Calculations with SevenNet-l3i5 in SevenNet are used to find at which biaxial strain in the (0001) plane the volume per atom of InN (wurtzite) equals 16.17 Å³, within 0.02 Å³. Calculations are available only at 0, +0.5, +1 and +1.5 %.

At 0 %, the first calculation gives 16.11 Å³. So far the value is too low. It is known that stretching a crystal usually gives it more volume, and this points to +1 % as the next setting. The calculation there gives 16.31 Å³. A straight line through the last two runs reaches the target at about +0.30 %. The nearest available setting is +0.5 %, which gives 16.21 Å³. Since 0 % and +0.5 % are neighbouring settings whose results bracket the target of 16.17 Å³, and neither is within the tolerance, no setting fits. The best available is +0.5 %, giving 16.21 Å³. Joining the two results by a straight line suggests about +0.30 %.

The runs are listed here in the order in which they were made.

```
strain (%)  volume per atom (Å³)
0                          16.11
1                          16.31
0.5                        16.21
```